**Finding a chosen effective electron mass among crystals of three elements**

Here we look for a crystal among 10 crystals of three elements with an effective electron mass of 0.114 mₑ, within 0.020 mₑ, calculating the effective electron mass with r2SCAN in VASP candidate by candidate. Each crystal structure had first been relaxed with PBEsol, and these calculations build on that.

From earlier calculations, the candidates have the following values of band gap.

| candidate | structure | band gap (eV) |
|---|---|---|
| RbLuTe2 | R-3m | 1.603 |
| Al6GaN7 | R3m | 3.415 |
| AlCuCl4 | P-42c | 3.117 |
| CaZrO3 | P4mm | 4.027 |
| TiSiC2 | P6_3mc | 1.441 |
| TiSiO4 | P6_3mc | 4.585 |
| Al3GaSe6 | R3 | 1.240 |
| Ga6As5P | P3m1 | 1.109 |
| SrPbO2 | P4/mmm | 0.471 |
| ScInN2 | R3m | 1.661 |

Earlier results for crystals of three elements show that those with a larger band gap mostly have a larger effective electron mass, which helps guide the choice.

The first crystal calculated is Al6GaN7. Its effective electron mass is 0.386 mₑ. Too high. Moving to a smaller band gap, the next choice is AlCuCl4 (3.117 eV), which yields 0.410 mₑ. With AlCuCl4, the result went the wrong way. The band gap alone does not decide the outcome, and the search carries on. To bring the value down, a crystal with a smaller band gap is needed. ScInN2, with a band gap of 1.661 eV, gives 0.222 mₑ. From a straight line through the last two points, the target corresponds to a band gap of roughly 0.825 eV. Among the remaining crystals, Ga6As5P with 1.109 eV comes closest. It gives 0.073 mₑ. A straight line through the last two results puts the target at a band gap of about 1.261 eV. Of the candidates left, Al3GaSe6 comes nearest, at 1.240 eV, and gives 0.108 mₑ. So this is the crystal in question, and the search stops after five runs.